## Volume per atom of CaZnSn2O4 (I4mm) as a function of biaxial strain in the (001) plane

The aim is to find the biaxial strain in the (001) plane at which CaZnSn2O4 (I4mm) has a volume per atom of 17.48 Å³, within 0.02 Å³. The volume per atom is calculated with PBE+D3(BJ) in VASP. Calculations are available only at -2, -1, 0, +1 and +2 %.

The first run, at +2 %, gives 17.75 Å³.

It is known that stretching a crystal usually gives it more volume. With the value so far too high, the search moves to +1 %, which yields 17.69 Å³.

A straight line through the two latest runs meets the target at roughly -2.5 %. The next run is therefore at -2 %, the nearest available setting, giving 17.35 Å³.

A straight line through the last two runs reaches the target at about -0.9 %. The nearest available setting is -1 %, which gives 17.49 Å³.

The result lies within the tolerance, so the search stops here.